Which of 10 point defects in crystals that contain selenium has a change in volume per atom of 1.160 %, within 0.100 %? Candidates are run in turn with PBE+D3(BJ) in GPAW.

Earlier calculations give the following values of distance to the site's neighbours for the candidates.

\begin{tabular}{lrrr}
\hline
candidate & crystal structure & defect & mean distance to neighbours (Å) \\
\hline
TaSnSe4 & P2/m & In-doped, cell of 24 atoms & 2.7588 \\
VMoSe2S2 & P3m1 & Bi-doped, cell of 24 atoms & 2.6876 \\
WMo3SeS7 & P3m1 & 11.1\% Re & 2.3845 \\
Mo2Se3S & Pmn2\_1 & As-doped, cell of 24 atoms & 2.5231 \\
Hf5Se4S6 & P3m1 & Y-doped, cell of 45 atoms & 2.6795 \\
Ga3Te2Se & Cm & 8.33\% As & 2.4625 \\
ScNbSe2S2 & P3m1 & As-doped, cell of 24 atoms & 2.6246 \\
SnSeS & P3m1 & Cl-doped, cell of 24 atoms & 2.7814 \\
GaIn3Se4 & P3m1 & Te-doped, cell of 32 atoms & 2.7946 \\
VWSe4 & P-6m2 & Nb-doped, cell of 24 atoms & 2.5650 \\
\hline
\end{tabular}

Guiding rule, from earlier results for point defects in crystals that contain selenium: the distance to the site's neighbours and the change in volume per atom mostly rise together, so a larger distance to the site's neighbours points to a larger change in volume per atom. The search begins with In-doped TaSnSe4, for which the result is −0.053 %. The result is too low. Te-doped GaIn3Se4, with a larger distance to the site's neighbours (2.7946 Å), follows and gives 1.366 %. A straight line through the last two results puts the target at a distance to the site's neighbours of about 2.7894 Å. Of the remaining candidates, Cl-doped SnSeS (2.7814 Å) is nearest. It gives 1.169 %. The search ends here with this crystal. Total: three runs.